Selecting from indium vacancies by their defect formation energies

Which of 9 indium vacancies has a defect formation energy of 8.5 eV, within 0.2 eV? To find out, the defect formation energy is calculated with SevenNet-0+D3(BJ) in SevenNet for one candidate at a time.

As a starting point, the outward shift of the neighbours of each candidate is taken from earlier calculations and shown in the table.

```
candidate	crystal structure	defect	mean outward shift of neighbours (Å)
In2CdO4	spinel	In vacancy, cell of 27 atoms	0.20
InSe	P-6m2	In vacancy (site 2 of 2), cell of 31 atoms	-0.74
In2SeS	P-6m2	In vacancy (next to 1 In and 3 S), cell of 31 atoms	-0.01
GaInAs2	R3m	In vacancy, cell of 27 atoms	-0.44
AlInO3	P6_3/mmc	In vacancy, cell of 29 atoms	0.20
In3SbAs2	Cm	In vacancy (site 5 of 6), cell of 23 atoms	-0.26
Al2GaIn2P5	Pm	In vacancy (site 4 of 4), cell of 39 atoms	-0.39
ZnIn2S4	spinel	In vacancy, cell of 27 atoms	-0.14
GaIn3Se2S2	P3m1	In vacancy (next to 1 In and 3 Se), cell of 31 atoms	-0.73
```

In the search that follows, one guide is the trend seen earlier for indium vacancies: where the outward shift of the neighbours is larger, the defect formation energy is mostly higher as well.

The search starts with the In vacancy in ZnIn2S4. Its defect formation energy is 3.8 eV. This is too low, so a crystal with a larger outward shift of the neighbours comes next: the In vacancy in In2CdO4, with 0.20 Å. It gives 8.4 eV. Here the target of 8.5 eV is met, and the crystal in question has been found after two runs.